**Finding the share of O replaced by N at which MoO3 (P2_1/m) reaches a given gap between filled and empty levels**

The task is to determine at which share of O replaced by N the gap between filled and empty levels of MoO3 (P2_1/m) comes to 1.695 eV within 0.090 eV. Each run is a rev-vdW-DF2 calculation in VASP. Runs are available only at 0, 4.17, 8.33 and 16.67 %, and no intermediate settings may be used.

We begin at 4.17 % and obtain 0.456 eV. That lies too low, but with only one result we cannot yet tell which way to move. A second run at 16.67 % gives 0.000 eV. The last step went the wrong way, so we try 0 %, on the other side. This gives 1.755 eV. The result is within the tolerance of the target, so we stop here, having made three runs. By interpolation between the runs, the exact target of 1.695 eV corresponds to about 0.19 %.